We search for the biaxial strain in the (0001) plane that brings the in-plane stress of CaZnCdSb2 (P3m1) to -0.96 GPa. The tolerance is 0.20 GPa. All runs use PBEsol in CP2K. The runs are limited to -2, -1, +1 and +2 %.

First run: at -2 %, the value is -2.03 GPa.

The current value is too low. The next setting follows from physics, because more stretching needs more tensile stress. We choose +1 %. It yields 0.87 GPa.

A straight line through the two latest points suggests -0.9 %. Running at -1 %, as close as the settings allow, gives -0.97 GPa.

The result lies within the tolerance. No further runs are needed.